Here we have 10 crystals of space group R3 that contain phosphorus, and we look for one with a band gap of 2.233 eV, within 0.030 eV. The band gap is calculated for one candidate at a time with HSE06@PBE in GPAW 26.7.0. The crystal structures themselves come from an earlier relaxation with PBEsol, a separate method. For every candidate, the mean atomic mass is known in advance:

```
candidate    mean atomic mass (u)
CsCdP3O6                     39.5
Al2Ga3InP6                   47.0
Ag6BiPS6                     77.1
Ag6SbPS6                     70.9
Ag6AsPS6                     67.5
Li16TaNbP8O                  24.0
AlGa5P6                      46.8
AlGa4InP6                    50.5
AlGa5As4P2                   61.4
Ga7As3P4                     59.8
```

Earlier results tell us something useful about crystals of space group R3 that contain phosphorus: when the mean atomic mass is higher, the band gap is mostly smaller. This guides which candidate we pick.

1. We begin with AlGa4InP6, and the result is 2.087 eV.
2. Since the result is too low, the next candidate should have a lower mean atomic mass. We take Al2Ga3InP6 (47.0 u) and get 2.153 eV.
3. A linear estimate based on the last two results points to a mean atomic mass of about 42.8 u. We pick CsCdP3O6, whose mean atomic mass of 39.5 u is nearest among the remaining crystals, and get 4.509 eV.
4. A straight line through the last two results puts the target at a mean atomic mass of about 46.7 u. Of the crystals left, AlGa5P6 comes nearest, with 46.8 u, and it gives 2.247 eV.

So this is the crystal we were looking for, and the search stops here after four runs.